The target is a density of 3.01 g/cm³, within 0.10 g/cm³, among 10 crystals of space group R32 that contain oxygen. We evaluate the candidates singly with r2SCAN in the unnamed code. Each candidate comes with a known mean atomic mass, listed below.

```
candidate,mean atomic mass (u)
MgNbAl2O6,26.72
BaAl2B2O7,27.08
KLiTa2O6,50.39
LaLuAl2O6,46.38
CdSnO3,55.82
BaSc2SnO6,44.19
ScBiO3,60.39
YAl2BiO6,44.78
HfAl2PbO6,53.56
YScO3,36.37
```

Earlier work on crystals of space group R32 that contain oxygen shows the density mostly rising together with the mean atomic mass, so candidates with a higher mean atomic mass are expected to have a higher density.

CdSnO3 comes first and gives 7.19 g/cm³.

Too high. The next candidate, BaAl2B2O7, has a lower mean atomic mass (27.08 u) and yields 3.02 g/cm³.

With this result the search finds its crystal and stops after two runs.